At which share of Sb replaced by As does the bulk modulus of GaSb (zinc blende) come to 51.0 GPa, within 0.9 GPa? This is answered with calculations in VASP 6.6.1, using PBEsol. The only settings that can be computed are 0, 25, 50, 75 and 100 %.

We begin with a run at 50 %. This gives 59.7 GPa. The result is above the target. A single run gives no direction. So a second run follows at 0 %, and it gives 51.4 GPa. The result falls inside the tolerance. The search is complete.